## Identifying a crystal with a specified formation energy among crystals that contain hafnium

Among 12 crystals that contain hafnium, one with a formation energy of −1.2794 eV/atom within 0.1000 eV/atom is sought. Each candidate is calculated separately using r2SCAN in GPAW 26.7.0. The table lists the mean atomic mass of the candidates, which is already available.

```json
[
  {"candidate": "MgHfInC", "structure": "P-6m2", "mean atomic mass (u)": 82.4},
  {"candidate": "Sr2HfTiO6", "structure": "I4/m", "mean atomic mass (u)": 49.8},
  {"candidate": "HfTa2SiC4", "structure": "P3m1", "mean atomic mass (u)": 77.1},
  {"candidate": "Hf2TiVO8", "structure": "Imm2", "mean atomic mass (u)": 48.6},
  {"candidate": "HfTiTaNbN4", "structure": "P2/m", "mean atomic mass (u)": 69.5},
  {"candidate": "Zr3HfNbN5", "structure": "Imm2", "mean atomic mass (u)": 61.5},
  {"candidate": "Ba2HfPbO6", "structure": "P4/mmm", "mean atomic mass (u)": 75.6},
  {"candidate": "Ba3HfTi2O9", "structure": "P-3m1", "mean atomic mass (u)": 55.3},
  {"candidate": "Sr3Hf3In2C2", "structure": "P-4m2", "mean atomic mass (u)": 105.2},
  {"candidate": "HfZn2SiO6", "structure": "P2_1/c", "mean atomic mass (u)": 43.3},
  {"candidate": "MgHfCdGeO6", "structure": "R3", "mean atomic mass (u)": 48.4},
  {"candidate": "Hf3WCN3", "structure": "P4mm", "mean atomic mass (u)": 96.7}
]
```

The choice was guided by earlier results for crystals that contain hafnium, in which a higher mean atomic mass mostly comes with a higher formation energy.

The search begins with HfZn2SiO6, which gives −2.5136 eV/atom. Because the result is too low, Zr3HfNbN5 is calculated next, as its mean atomic mass of 61.5 u is higher. It gives −1.7772 eV/atom. A straight line through the last two results puts the target at a mean atomic mass of about 73.8 u. Of the candidates left, Ba2HfPbO6 comes nearest, with 75.6 u, and it gives −2.7693 eV/atom. This result for Ba2HfPbO6 does not follow the rule of thumb, as it is further from the target. Other factors besides mean atomic mass must matter. Since the value is too low, the next candidate should have a higher mean atomic mass. Hf3WCN3 (96.7 u) is chosen and gives −1.2406 eV/atom. Since the result agrees with −1.2794 eV/atom, this crystal is the one that was looked for.